The aim is a maximum gap near the Fermi level of 1.41 eV (within 0.10 eV) among 11 boron-doped crystals that contain carbon. PBE calculations in VASP treat one candidate at a time.

As a starting point, the table below gives the distance to the site's neighbours of each candidate from earlier calculations.

| candidate | crystal structure | defect | mean distance to neighbours (Å) |
|---|---|---|---|
| TiSi4C5 | R3m | B-doped, cell of 40 atoms | 1.987 |
| SiC | P6_3mc | B-doped, −1% biaxial strain in the (0001) plane, cell of 32 atoms | 1.940 |
| SiC2N4 | Pn-3m | B-doped, cell of 28 atoms | 1.309 |
| Si3C5 | P-43m | B-doped, cell of 32 atoms | 1.726 |
| LiC | Immm | B-doped, −1.5% biaxial strain in the (100) plane, cell of 32 atoms | 1.370 |
| MgCdC2O6 | R-3 | B-doped, cell of 40 atoms | 1.372 |
| Si5GeC6 | P3m1 | B-doped, cell of 48 atoms | 1.971 |
| NaYC2O6 | C2 | B-doped, cell of 30 atoms | 1.372 |
| SiC4 | R3m | B-doped, cell of 40 atoms | 1.845 |
| CaCN2 | R-3m | B-doped, cell of 32 atoms | 1.338 |
| MgC2 | I4/mmm | B-doped, cell of 24 atoms | 1.375 |

The choice of candidates relies on a trend from earlier results for boron-doped crystals that contain carbon: a larger distance to the site's neighbours mostly goes with a smaller maximum gap near the Fermi level.

Starting with B-doped SiC4 yields 0.21 eV. A smaller distance to the site's neighbours is needed, and B-doped Si3C5 (1.726 Å) is calculated next, returning 1.38 eV. Since this agrees with the target of 1.41 eV, the search ends with this crystal.